### Search over pressure for the lattice parameter c of ZrHfNbVO8 (I-4)

Calculations with r2SCAN in VASP were used to find the pressure at which the lattice parameter c of ZrHfNbVO8 (I-4) came to 10.271 Å, to within 0.007 Å. Runs were available for 0, 1.5, 3, 4.5 and 6 GPa, and only for these.

At 0 GPa, the starting point, the result was 10.343 Å. It is known that pressure usually shortens the lattice parameters. With the value too high, 3 GPa was chosen next and gave 10.273 Å. Since this met the target within the tolerance, the search was complete after two runs.